Determination of the pressure that sets the change in volume per atom of TaVSe5 (I4mm)

Target: a change in volume per atom of -11.6 % for TaVSe5 (I4mm), within 0.4 %. Variable: pressure. Method: PBE in SIESTA. For this search, runs are limited to 1, 2, 3 and 4 GPa.

The search starts at 1 GPa, which gives -3.7 %. The first run used the outermost setting and gave a value that is too high. Only settings on one side remain, so the next run uses 2 GPa. It gives -6.2 %. A straight line through the last two runs reaches the target at about 4.2 GPa. The nearest available setting is 4 GPa, which gives -11.6 %. With this result inside the tolerance of the target, the search is complete.